Search among crystals that contain niobium for a target formation energy

The aim is to identify which of 14 crystals that contain niobium has a formation energy of -0.434 eV/atom within 0.100 eV/atom. Candidates are calculated one after another with LDA in VASP.

Values of mean nearest-neighbour distance from earlier calculations are given for each candidate in the following table.

```
candidate,structure,mean nearest-neighbour distance (Å)
NbRe2,I4/mmm,2.7149
TaNb2CN2,Immm,2.1711
Ti2NbWO8,Cm,1.8626
TiNbC2,P-6m2,2.0926
NbCrMo2N4,P-3m1,2.1050
Nb2AsP,Imm2,2.5311
NbMo2,I4/mmm,2.7176
ZrTi4Nb3N8,R3m,2.1254
NbW5,Cmmm,2.7182
TaNb5Bi6,Cm,2.8359
Ta2NbCN2,Amm2,2.0799
HfTa2NbSi4,Pmm2,2.6356
ZrHf2NbO8,Pmm2,2.0534
TaNb3Co12,R-3m,2.5136
```

For crystals that contain niobium, it is known from earlier results that a larger mean nearest-neighbour distance is mostly accompanied by a higher formation energy. This trend is used to select the next candidate.

The first candidate is Ti2NbWO8, for which a formation energy of -3.018 eV/atom is obtained.

The last result falls short of the target. A candidate with a larger mean nearest-neighbour distance is therefore calculated: HfTa2NbSi4 (2.6356 Å), which yields -0.382 eV/atom.

With this result inside the tolerance, the crystal is identified as the one sought, after two runs.